For Hf2Ta3C5 (R-3m), which pressure gives a density of 13.96 g/cm³? Within 0.01 g/cm³ is close enough. Calculations with PBE in CP2K 2026.2 will tell. Calculations can be run at 0, 1.5, 3 and 4.5 GPa, and at no other setting.

At 0 GPa, the starting point, the value is 13.82 g/cm³. The current value is too low. It is known that pressure raises the density. This points towards 3 GPa, which gives 13.96 g/cm³. The result falls within the tolerance. No further runs are needed.